Target for YSb (rock salt): a work function of 4.250 eV, within 0.010 eV. I vary the thickness of a film with (001) faces and calculate each setting with PBEsol in Quantum ESPRESSO 7.5. I can only run the calculations at 9.2, 12.2, 15.3 and 18.3 Å.

At 12.2 Å the first run gives 4.194 eV. Too low. With a single run I cannot tell the direction, so I make a second run at 9.2 Å, which gives 3.951 eV. Moving this way makes it worse, so the next run is at 15.3 Å instead. Result: 4.226 eV. The step went the right way but fell short. At 18.3 Å, further on, I get 4.251 eV. Done: 18.3 Å gives 4.251 eV, close enough to 4.250 eV. Total: four runs.